The question is at which share of As replaced by P the volume per atom of Al2SbAs (R3m) reaches 25.1 Å³, within 0.1 Å³. I answer it with MACE-MPA-0 calculations in MACE. The protocol allows runs at 0, 25, 50, 75 and 100 % and at no other settings.

The first run, at 100 %, gives 24.7 Å³. I began at the extreme setting of the range. That result fell short of the target, which leaves only the settings on one side. With 75 % I get 25.1 Å³. This is within the tolerance, so I stop here.